What we want is the pressure at which Al2In2S3O3 (R3) has a density of 5.368 g/cm³, give or take 0.030 g/cm³. To find it, we run MACE-MPA-0 calculations in MACE 0.3.16. Here the choice is fixed in advance: a run is possible at 0, 5, 10 and 15 GPa and at no other setting.

We start at 0 GPa and get 4.860 g/cm³. With the value too low, and given that pressure raises the density, the next setting to try is 5 GPa. It gives 5.110 g/cm³. A linear estimate from the last two runs points to about 10.2 GPa. Taking the nearest available setting, 10 GPa, we get 5.348 g/cm³. So we are within the tolerance of the target and can stop here.